We want the mean nearest-neighbour distance of LiAu3 (I4/mmm) to be 2.8470 Å, within 0.0010 Å. The question is which biaxial strain in the (001) plane gives this. Calculations with WC in SIESTA 5.4.2 answer it. Only the following settings can be computed: 0, +0.75, +1.5 and +2.25 %.

The first setting is 0 %. The value there is 2.8027 Å.

We have a value that is too low. It is known that stretching a crystal usually moves its atoms apart. This points to +0.75 % as the next setting. That run gives 2.8230 Å.

A linear estimate from the last two runs gives about +1.64 %. The nearest available setting is +1.5 %. There we get 2.8440 Å.

The value moved toward the target but did not reach it. So we continue to +2.25 %. It gives 2.8466 Å.

This meets the target of 2.8470 Å within the tolerance. The search took four runs.